**Strain along [0001] under uniaxial stress as a control on the volume per atom of MgZnO2 (P3m1)**

We search for the strain along [0001] under uniaxial stress that brings the volume per atom of MgZnO2 (P3m1) to 11.77 Å³ within 0.01 Å³, using PBEsol in VASP. Runs are available at -3, -2, -1 and 0 % and at no other setting.

The first run, at -1 %, gives 11.81 Å³. The value so far is too high. Since stretching a crystal usually gives it more volume, the search moves to -3 %, which gives 11.73 Å³. From the last two runs, a linear estimate puts the target at about -2.0 %. The run at -2 %, the nearest available setting, returns 11.77 Å³. This falls inside the tolerance, and no further run is needed.